Finding the biaxial strain in the (0001) plane that gives Co2CuAg (R3m) a chosen Fermi velocity

The question is this. At what biaxial strain in the (0001) plane does the Fermi velocity of Co2CuAg (R3m) reach 4.570 ×10⁵ m/s, within 0.020 ×10⁵ m/s? We answer it with PBEsol calculations in SIESTA 5.4.2. Calculations can be run at -1, 0, +1 and +2 %, and at no other setting.

A first calculation at 0 % gives 4.826 ×10⁵ m/s. That is too high. One run cannot show which way to go, so we try a second setting, at -1 %. It gives 4.906 ×10⁵ m/s. This is worse, not better. So we switch to the other side, at +2 %. There the value is 4.563 ×10⁵ m/s. That lies within the tolerance. The search is complete after three runs. Between the runs, interpolation gives about +1.95 % for exactly 4.570 ×10⁵ m/s.